**Searching crystals that contain oxygen for a chosen density**

Here the task was to find, among 10 crystals that contain oxygen, a crystal with a density of 6.256 g/cm³ (tolerance 0.100 g/cm³). We worked through them one by one with PET-OMAD-S calculations in UPET.

The table below gave the mean atomic mass of each candidate, known before the search started.

```
candidate  structure  mean atomic mass (u)
Mg2Nb2O7        C2/m                 31.49
ZrSiO4            C2                 30.55
MgZn3O4         R-3m                 35.56
GaCuO2          R-3m                 41.32
ZrHf2NbO8      P-4m2                 55.76
Zr2HfSiO8        I-4                 43.08
ReMoO6          P4mm                 47.27
WMoO6         P4/mmm                 46.97
Ta2MoO8         Cmmm                 53.26
ScCuW2O8        C2/c                 50.35
```

We relied on a trend from earlier results for crystals that contain oxygen: a higher mean atomic mass mostly came with a higher density.

1. The first candidate was Ta2MoO8, and its density came out as 6.435 g/cm³.
2. Since the result was above the target, we moved to a lower mean atomic mass and took ScCuW2O8 (50.35 u), which gave 7.431 g/cm³.
3. For ScCuW2O8 the value went the wrong way, which showed that mean atomic mass did not tell the whole story. The search continued. Since the result was above the target, we moved to a lower mean atomic mass and took Zr2HfSiO8 (43.08 u), which gave 6.791 g/cm³.
4. The linear estimate from the last two results gave a mean atomic mass of about 37.00 u for the target. Nearest among the rest was MgZn3O4, at 35.56 u, with a result of 6.135 g/cm³.
5. That was too low, so the next crystal had a higher mean atomic mass. It was GaCuO2, with 41.32 u, and it gave 6.289 g/cm³.

That matched 6.256 g/cm³, which made this the crystal we had been after.